## TiNbRu2 (Heusler): adjusting the pressure to set the minimum optical phonon frequency

The task is to find the pressure that gives TiNbRu2 (Heusler) a minimum optical phonon frequency of 189.75 cm⁻¹ within 1.00 cm⁻¹. Each run is a PBE calculation in SIESTA. We can run the calculations at 0, 5, 10 and 15 GPa and at no other setting.

The first run, at 5 GPa, gives 186.03 cm⁻¹.

The result lies below the target, so a second point is needed to find the direction. At 15 GPa the value is 197.37 cm⁻¹.

Linearly, the last two runs point to about 8.3 GPa. The nearest setting is 10 GPa, and the calculation there gives 189.49 cm⁻¹.

The value is acceptably close to 189.75 cm⁻¹, so no further runs are needed.